Search over strain along [0001] under uniaxial stress for a target band gap of Ba3MgNb2O9 (P-3m1)

For Ba3MgNb2O9 (P-3m1), the strain along [0001] under uniaxial stress is varied until the band gap comes to 2.54 eV, within 0.01 eV. The calculations use LDA in SIESTA 5.4.2. All calculations start from structures previously relaxed with r2SCAN. Runs are possible at -3.6, -2.4, -1.2 and 0 % only.

The first run, at -1.2 %, gives 2.66 eV.

Too high. To find the direction, a second run follows at -3.6 %, giving 2.54 eV.

This matches the target within tolerance. Two runs in total.